The task: among 11 crystals of four elements, find one whose shear modulus is 22 GPa, within 2 GPa. We run PET-OMAD-S in UPET for one crystal at a time.

The table below lists the mean nearest-neighbour distance for every candidate, taken from earlier calculations.

| candidate | structure | mean nearest-neighbour distance (Å) |
|---|---|---|
| Y2Al2SiGe | C2/m | 2.74 |
| YSc2AlN4 | Pm | 2.03 |
| Al2Ga2InAs5 | Imm2 | 2.48 |
| Zr2Hf2Ti3N7 | R3m | 2.18 |
| Al2InAsP2 | I-4m2 | 2.42 |
| Ga4InAs2P3 | R3m | 2.39 |
| CaZrPN | R3m | 2.44 |
| Sc2Zn2CdPt | Amm2 | 2.69 |
| ZnCd3HgTe5 | R3m | 2.76 |
| CdPb3Se3S | R3m | 2.93 |
| Zn4SiSn3P8 | C2 | 2.35 |

Earlier results for crystals of four elements link the two properties the opposite way: a larger mean nearest-neighbour distance mostly comes with a lower shear modulus. This holds for crystals of four elements, and we use it to guide the choice. We begin with Al2Ga2InAs5 and get 33 GPa. This is too high, so we go to a crystal with a larger mean nearest-neighbour distance. That is Y2Al2SiGe, with 2.74 Å. Its result is 59 GPa. For Y2Al2SiGe, the value went the wrong way. The rule of thumb did not hold here. The mean nearest-neighbour distance is only part of the story, so we continue. We are above the target. So we look for a larger mean nearest-neighbour distance. CdPb3Se3S, at 2.93 Å, gives 21 GPa. The search is over after three runs: this crystal is the one we were looking for.